Among 17 films that contain phosphorus, we look for one with an ionisation energy of 5.423 eV, within 0.030 eV, calculating the ionisation energy with PBE in VASP 6.6.1 for one candidate at a time.

Each candidate's mean nearest-neighbour distance is already available from earlier calculations, and we list these values here.

```
candidate           crystal structure                    film  mean nearest-neighbour distance (Å)
Al2AsP(11-20)                    P3m1                   4.0 Å                                2.340
AlGaPN(11-20)                     R3m                   5.3 Å                                1.989
Al4SbAs2P(11-20)                  R3m                   8.2 Å                                2.448
Al5As3P2(11-20)                   R3m                   6.0 Å                                2.399
Ga2In2AsP3(11-20)                 R3m                   6.1 Å                                2.438
Al3In2As3P2(11-20)                R3m                   4.1 Å                                2.414
GaIn2P3(100)                    I-4m2                   4.1 Å                                2.423
Ga6As5P(010)                       Cm                  18.2 Å                                2.439
Ga3AsP2(11-20)                   P3m1                   5.9 Å                                2.382
AlGa4P5(100)                     Imm2                   7.8 Å                                2.354
In5SbAs2P2(100)                  Imm2                   4.4 Å                                2.590
AlGa2As2P(11-20)                 P3m1                   4.0 Å                                2.372
Ga4SbAsP2(100)                      –  8 Å, Sb at the surface                                2.398
B2PN(11-20)                       R3m                   5.8 Å                                1.577
Ga2In3AsP4(11-20)                 R3m                   6.2 Å                                2.460
BaYbPBr(11-20)                    R3m                   4.4 Å                                2.826
Al5P4N(100)                      Imm2                   7.5 Å                                2.156
```

Earlier results for films that contain phosphorus show that those with a larger mean nearest-neighbour distance mostly have a lower ionisation energy, and we use this to guide the choice among them.

1. Calculating GaIn2P3(100) first, we find an ionisation energy of 5.365 eV.
2. Since the value is too low, the next candidate should have a smaller mean nearest-neighbour distance. We chose Ga4SbAsP2(100), with 2.398 Å, and found 5.147 eV.
3. Contrary to the rule of thumb, Ga4SbAsP2(100) takes us further from the target. The mean nearest-neighbour distance evidently does not decide everything, and the search goes on. To bring the result up, we pick a crystal with a smaller mean nearest-neighbour distance, namely AlGa4P5(100) (2.354 Å), and obtain 5.452 eV.

This is within the tolerance of the target value, so this crystal is the one we were looking for, found after three runs.